## The pressure that gives As2Se3 (C2/m) a chosen mean nearest-neighbour distance

The task is to find the pressure that brings the mean nearest-neighbour distance of As2Se3 (C2/m) to 2.492 Å, within 0.001 Å. Each run uses r2SCAN+D3(BJ) in VASP. Only the settings 0, 1.5, 3 and 4.5 GPa are available for this search.

The initial setting is 0 GPa, and the result is 2.484 Å. The opening run takes the outermost setting and falls short of the target. No setting lies further out, so the next candidate is 3 GPa. It gives 2.497 Å. A linear estimate from the last two runs puts the target near 1.8 GPa. The run at 1.5 GPa, the closest setting available, gives 2.492 Å. The value falls within the tolerance of the target, which ends the search.